**Finding the biaxial strain in the (0001) plane for a target minimum direct gap in Sc5Ga2N7 (R-3m)**

We look for the biaxial strain in the (0001) plane at which Sc5Ga2N7 (R-3m) has a minimum direct gap of 1.425 eV. A deviation of up to 0.008 eV is accepted. The calculations use PBE in VASP 6.6.1. The available settings are limited to 0, +0.5, +1 and +1.5 %.

A first calculation at 0 % yields 1.358 eV. The first run was made at a setting at one end of the range, and its value was too low, so only settings on one side remain. The next run therefore uses +0.5 %, which gives 1.401 eV. A linear estimate from the last two runs puts the target near +0.78 %. The closest setting that can be used is +1 %. The run there gives 1.443 eV. No available setting meets the target. The results for +0.5 % and +1 % lie on either side of 1.425 eV. Both miss the tolerance. The closest is +1 %, which gives 1.443 eV. Straight-line interpolation puts the target at about +0.79 %.